## Finding a crystal with a given net spin moment per atom among crystals of three elements

Using r2SCAN in VASP, we look through 12 crystals of three elements one by one for a net spin moment per atom of 1.78 μB, within 0.07 μB. The geometries used here come from an earlier relaxation with PBE. The table below lists the density of states near the Fermi level for each candidate, taken from earlier calculations.

| candidate | DOS within 0.2 eV of the Fermi level (states/eV per atom) |
|---|---|
| MnFeNi2 (P4/mmm) | 0.64 |
| Mn3Al3Rh2 (P-6m2) | 0.26 |
| Fe2Co7Ni (P3m1) | 0.74 |
| Al2CoNi (P4/mmm) | 0.35 |
| Co2NiPd (Pmm2) | 0.98 |
| NbRuO4 (Cmmm) | 0.36 |
| Fe4PdPt3 (Cmmm) | 0.63 |
| GdCo2Ge2 (I4/mmm) | 0.60 |
| TiFeH2 (Pmma) | 0.33 |
| FeCoNi (P3m1) | 0.99 |
| Be3CuO4 (Amm2) | 0.27 |
| VHI (P6_3/mmc) | 0.80 |

Previous results for crystals of three elements point to a trend: a higher density of states near the Fermi level mostly comes with a larger net spin moment per atom. The search follows this trend. For Co2NiPd, the first candidate, the calculated net spin moment per atom is 1.22 μB. This is below the target, so we move to a crystal with a higher density of states near the Fermi level, namely FeCoNi (0.99 states/eV per atom), which gives 1.78 μB. That matches the target of 1.78 μB, and the search stops after two runs.